## Finding the strain along [110] under uniaxial stress at which Si (diamond) reaches a set volume per atom

The aim is the strain along [110] under uniaxial stress at which the volume per atom of Si (diamond) comes to 20.57 Å³, within 0.02 Å³. The runs use PBE in VASP 6.6.1. Calculations are available only at -1.5, -0.75, 0, +0.75 and +1.5 %.

Starting at 0 %, the value is 20.44 Å³.

The value so far is too low. Since stretching a crystal usually gives it more volume, the next run uses +1.5 %, which gives 20.62 Å³.

By a linear estimate the target lies at about +1.08 %. The run at +0.75 %, the nearest setting, gives 20.53 Å³.

No available setting reaches 20.57 Å³ within tolerance. The target lies between the results for +0.75 % and +1.5 %, and +0.75 % is the closer, at 20.53 Å³. A linear estimate places the target at about +1.08 %.